Question: what biaxial strain in the (0001) plane gives VAl (WC type) a Fermi velocity of 3.597 ×10⁵ m/s, within 0.004 ×10⁵ m/s? The runs below use PBEsol as implemented in FLEUR. I can run calculations only at the following settings: -0.75, 0, +0.75 and +1.5 %.

My first run is at +1.5 %. It gives 3.532 ×10⁵ m/s.
My first run used the setting at one end of the range, and its result came out too low. That leaves only settings on one side, so I ran 0 % next, which gives 3.595 ×10⁵ m/s.
This result lies within the tolerance of the target, and I stop after two runs.